Finding the strain along [010] under uniaxial stress that gives CaMg3Se4 (Cm) a set minimum optical phonon frequency

The task: find the strain along [010] under uniaxial stress that gives CaMg3Se4 (Cm) a minimum optical phonon frequency of 32.03 cm⁻¹, within 0.60 cm⁻¹. We calculate with PBEsol in the unnamed plane-wave code. We can run the calculation only at -3.6, -2.4, -1.2 and 0 %.

The search starts at 0 %, with a result of 39.74 cm⁻¹.

The first run used a setting at one end of the range and gave a value that is too high. Only settings on one side remain. The next run therefore uses -2.4 %, which gives 31.90 cm⁻¹. That is close enough to 32.03 cm⁻¹, and we stop here after two runs.